**The defect formation energy of point defects in crystals that contain chlorine: a targeted search**

This page records a search among 8 point defects in crystals that contain chlorine for a defect formation energy of 1.9 eV (tolerance 0.3 eV). Each candidate was calculated individually with PBE+D3(BJ) as implemented in VASP 6.6.1. The table below gives, for each candidate, the outward shift of the neighbours obtained in earlier calculations.

\begin{tabular}{lrrr}
\hline
candidate & crystal structure & defect & mean outward shift of neighbours (Å) \\
\hline
HfTiN2Cl2 & Pmm2 & N vacancy (site 1 of 2), cell of 23 atoms & 0.084 \\
NbS2Cl2 & C2/m & Nb vacancy, cell of 29 atoms & -0.011 \\
Mg3Cl5F & P3m1 & F vacancy, cell of 35 atoms & 0.085 \\
BiSCl & Pnma & Cl vacancy, cell of 23 atoms & -0.062 \\
Hf2BrN2Cl & R3m & Hf vacancy (site 2 of 2), cell of 23 atoms & 0.145 \\
Ag4I3Cl & P3m1 & Ag vacancy (site 1 of 4), cell of 31 atoms & -0.123 \\
Ti2BrN2Cl & R3m & Ti vacancy (site 2 of 2), cell of 23 atoms & 0.152 \\
WMoP2Cl2 & P3m1 & P vacancy (next to 3 Mo), cell of 23 atoms & -0.004 \\
\hline
\end{tabular}

The selection is guided by earlier results for point defects in crystals that contain chlorine: in these, a larger outward shift of the neighbours mostly goes with a higher defect formation energy.

Starting with the Nb vacancy in NbS2Cl2, the result is 5.5 eV. The next candidate is the Ag vacancy in Ag4I3Cl, selected for its smaller outward shift of the neighbours of −0.123 Å, since the previous value was too high. Its result is 0.7 eV. The last two results define a straight line. It reaches the target at an outward shift of the neighbours of about −0.095 Å. Among those left, the Cl vacancy in BiSCl is closest, at −0.062 Å, and gives 2.8 eV. No untried candidate has an outward shift of the neighbours in the range from −0.123 Å to −0.062 Å, which is where the results so far and the guiding rule place the wanted crystal. The search therefore stops here. The nearest value obtained was 2.8 eV, for the Cl vacancy in BiSCl.